**Picking from crystals of three elements a crystal with the right minimum direct gap**

Among 16 crystals of three elements, the aim was to find one whose minimum direct gap is 1.3 eV, give or take 0.2 eV. Each candidate was calculated in turn with rSCAN, using VASP. Bear in mind that the structures were relaxed with a different method, r2SCAN, before these runs.

For guidance, the table below gives the known mean atomic mass of each candidate.

| candidate | structure | mean atomic mass (u) |
|---|---|---|
| NaScF4 | P-6 | 23.99 |
| Al3In2N5 | Immm | 38.06 |
| TlCu7O4 | C2/m | 59.43 |
| Mg2Nb2O7 | C2/m | 31.49 |
| CaZn3O4 | Amm2 | 37.53 |
| SiGeO4 | C222_1 | 27.45 |
| HfTiO4 | Cm | 48.39 |
| TaNbS5 | Pmm2 | 62.02 |
| Hf3Si3N8 | C2 | 52.27 |
| HfSnO4 | Cmmm | 60.20 |
| Ba2CdN2 | I4/mmm | 83.02 |
| CaCdO2 | P4/mmm | 46.12 |
| La2MgO4 | I4/mmm | 52.30 |
| B2PN | R3m | 16.65 |
| CdPbSe2 | P6_3mc | 119.39 |
| TaNbSe5 | Pmm2 | 95.53 |

For crystals of three elements, previous results suggest that where the mean atomic mass is higher, the minimum direct gap is mostly smaller. I let that guide the search.

The first candidate was B2PN, with a minimum direct gap of 1.6 eV.

Too high, so I moved to a crystal with a higher mean atomic mass, namely NaScF4 (23.99 u), which gave 6.6 eV.

The result for NaScF4 moved away from the target, against the rule of thumb, so the mean atomic mass is clearly not all that counts. Being above the target, this pointed towards a higher mean atomic mass, so I took TaNbSe5 next, with a mean atomic mass of 95.53 u, and got 0.9 eV.

A linear estimate based on the last two runs points to a mean atomic mass of about 90.51 u, so I took Ba2CdN2, whose mean atomic mass of 83.02 u is the nearest remaining. It gave 0.7 eV.

Ba2CdN2 went the wrong way, contrary to the rule of thumb, which shows that the mean atomic mass is not the whole story. Since the result is below the target, I picked TaNbS5, whose mean atomic mass is lower, at 62.02 u. It came out at 1.2 eV.

So this is the crystal in question, and the search ended after five runs.